Calculations with LDA in GPAW are performed on one candidate at a time to find which of 12 crystals that contain antimony has a formation energy of -0.40 eV/atom, within 0.04 eV/atom. For each candidate, the volume per atom obtained in earlier calculations is given in the table below.

| candidate | volume per atom (Å³) |
|---|---|
| CaMg2Sb2 (P-3m1) | 26.744 |
| AlGaSbP (Pmm2) | 23.772 |
| Al4SbAs2P (Pm) | 23.125 |
| YSc3Pt4Sb4 (P-43m) | 20.923 |
| GaSb (R-3m) | 27.884 |
| Ga2InSb3 (I-4m2) | 29.516 |
| In3SbP2 (P3m1) | 27.285 |
| Sc4Sb3As (Pm-3m) | 22.577 |
| TiFeSb (half-Heusler) | 16.235 |
| Ba2ScSbS6 (Fm-3m) | 23.528 |
| Mg6SbAs3 (Cm) | 21.511 |
| ZrIrSb (half-Heusler) | 20.205 |

Among crystals that contain antimony, a larger volume per atom has been found in earlier results to go mostly with a higher formation energy, and the selection was guided accordingly.

For ZrIrSb, the first crystal calculated, the formation energy comes out as -0.98 eV/atom. The value is too low, and AlGaSbP, having a larger volume per atom of 23.772 Å³, is therefore examined. It gives -0.26 eV/atom. A linear estimate from the two most recent results suggests a volume per atom of roughly 23.078 Å³. The closest candidate left is Al4SbAs2P, at 23.125 Å³, which yields -0.40 eV/atom. This crystal is therefore the one that was sought, and the search was concluded after three runs.